We're looking through 12 crystals of space group I4_1md for a band gap of 1.12 eV, with a tolerance of 0.20 eV. The band gap of each candidate is calculated with PBEsol in VASP 6.6.1 as we go.

From earlier calculations we already know the formation energy of each candidate:

```
candidate,formation energy (eV/atom)
SiCO4,-1.866
TiSiN,-0.670
CeAlSi,-0.562
LuAgSeO,-1.502
HfSiO4,-3.069
ScAgSeO,-1.405
V2SeO2,-1.523
LaAlSi,-0.706
TiSiO4,-2.907
ZrSiO4,-2.989
MgZnF4,-2.933
GePbO4,-1.264
```

Because earlier results for crystals of space group I4_1md show a higher formation energy mostly paired with a smaller band gap, the formation energy guides which candidate to try.

Starting with GePbO4, we get a band gap of 0.00 eV.

Below the target. Next is SiCO4, whose formation energy is lower at -1.866 eV/atom, giving 4.89 eV.

Taking a straight line through the last two results, the target lands at a formation energy near -1.402 eV/atom, so we try ScAgSeO, at -1.405 eV/atom, and get 0.99 eV.

So the search is over, since this crystal is the one being looked for.